# Finding the share of P replaced by As that gives Mg2GeSnP4 (I-4) a chosen lattice parameter c

The aim is to find the share of P replaced by As at which Mg2GeSnP4 (I-4) has a lattice parameter c of 11.3883 Å, to within 0.0200 Å. Each trial setting is calculated with PBEsol using the unnamed code. Runs are available at 0, 25, 50, 75 and 100 % and at no other settings.

The first run, at 25 %, gives 11.1444 Å.

The result is lower than wanted. Which way to move is not yet known from one run, so the next calculation is at 75 %. It gives 11.3761 Å.

With this result inside the tolerance, we stop after two runs.